Out of 13 crystals that contain selenium, the search looks for one with a minimum direct gap of 1.74 eV ± 0.08 eV. Each candidate is calculated in turn with r2SCAN+rVV10 in the unnamed plane-wave code. For reference, the mean nearest-neighbour distances of the candidates, taken from earlier calculations, are as follows.

```
candidate	structure	mean nearest-neighbour distance (Å)
Sc3BiTe2Se4	Cm	2.75
GaInSeS	P-6m2	2.49
H4SeC7	Pbca	1.23
Bi2Te2Se	R-3m	3.05
Sb4Te4SeS	Pm	2.81
PtSnSe4	Imma	2.55
WMoSeS3	Pm	2.42
GaTlSeS	P-6m2	2.53
Mo2Te3Se	P3m1	2.66
Zn5CdSe6	P3m1	2.46
MgAl2Se4	R-3m	2.39
MgPbSeS	R3m	2.56
Zn5TeSe3S	Imm2	2.44
```

The search draws on a tendency seen in earlier results for crystals that contain selenium, where those with a larger mean nearest-neighbour distance mostly have a smaller minimum direct gap. The first calculation, for WMoSeS3, yields 1.63 eV. Since the result is below target, MgAl2Se4 is chosen for its smaller mean nearest-neighbour distance of 2.39 Å. It gives 1.74 eV. This crystal is the one that was sought, and the search ends here.